It was to be found at which biaxial strain in the (0001) plane the volume per atom of Si3Sn (P3m1) comes to 24.0 Å³, within 0.1 Å³. For this, calculations were run with vdW-DF-cx in SIESTA 5.4.2. Calculations are restricted to the settings -2.4, -1.6, -0.8 and 0 %, and no others can be run.

A value of 23.3 Å³ was obtained from the first run, at −1.6 %.

Because the result so far was too low and stretching a crystal usually gives it more volume, 0 % was chosen next. It gave 24.0 Å³. The target of 24.0 Å³ is met within the tolerance, so no further runs were needed.